Objective: find the biaxial strain in the (0001) plane at which the strain normal to the plane of MoN (P6_3mc) reaches -0.427 % within 0.090 %. Each run is an r2SCAN calculation in VASP. Runs are available only at the following settings: -1.5, -0.75, +0.75 and +1.5 %.

At +1.5 %, the calculated value is -0.904 %. As a crystal that is stretched in a plane usually gets thinner across it, a value that is too low indicates on which side to continue. The next run uses +0.75 % and yields -0.452 %. The search is terminated: the tolerance is satisfied after two runs.